# Biaxial strain in the (111) plane as a route to a target volume per atom in YZn (CsCl type)

For YZn (CsCl type), we seek the biaxial strain in the (111) plane at which the volume per atom comes to 21.09 Å³ within 0.06 Å³, using LDA calculations in the unnamed code. Calculations are available only at -2, -1, 0, +1 and +2 %, so the answer must be chosen from these settings.

A first calculation at 0 % yields 20.97 Å³.

The value so far is too low. Since stretching a crystal usually gives it more volume, the next run uses +1 %, which gives 21.25 Å³. The target of 21.09 Å³ falls between the results for the neighbouring settings 0 % and +1 %, yet both miss it by more than the tolerance. The nearest result is 20.97 Å³ for 0 %. Linear interpolation places the target at about +0.4 %.